# Solution: tuning the strain normal to the plane of In4SbAs2P (Pmm2) through the biaxial strain in the (001) plane

Question: for which biaxial strain in the (001) plane is the strain normal to the plane of In4SbAs2P (Pmm2) equal to 2.4 %, within 0.3 %? I settle it with calculations at the PBEsol level in VASP 6.6.1. Only the following settings can be computed: -2.4, -1.2, +1.2 and +2.4 %.

At -1.2 % I obtain 1.3 %.

The result is too low. I know that a crystal that is stretched in a plane usually gets thinner across it, so the next setting is -2.4 %. It gives 2.6 %. This satisfies the tolerance, so no further run is needed.